Using EAM in LAMMPS, I searched for the biaxial strain in the (001) plane at which ZrCo2 (cubic Laves) has a density of 8.302 g/cm³, within 0.005 g/cm³. Calculations are possible at 0, +0.5, +1 and +1.5 % only, and at no other setting.

My first run was at 0 %, and the result is 8.340 g/cm³. The current value is too high. From physics, stretching a crystal usually lowers its density. The next setting is therefore +1 %, and there the value is 8.269 g/cm³. Drawing a straight line through the last two points puts the target at about +0.54 %. At +0.5 %, the closest available setting, the result is 8.304 g/cm³. I accepted this value, since it lies within the tolerance, and made no further runs.